We seek the biaxial strain in the (110) plane that brings the volume per atom of TaNbCu6Te8 (P-42m) to 25.42 Å³. The tolerance is 0.06 Å³. Calculations use PBEsol in GPAW. Calculations are available only at -1.6, -0.8, 0, +0.8 and +1.6 %.

The search begins at 0 %, with a result of 25.14 Å³. So far the value is too low. The next setting is +0.8 %, chosen because stretching a crystal usually gives it more volume. It gives 25.42 Å³. The tolerance is met, and the search ends here.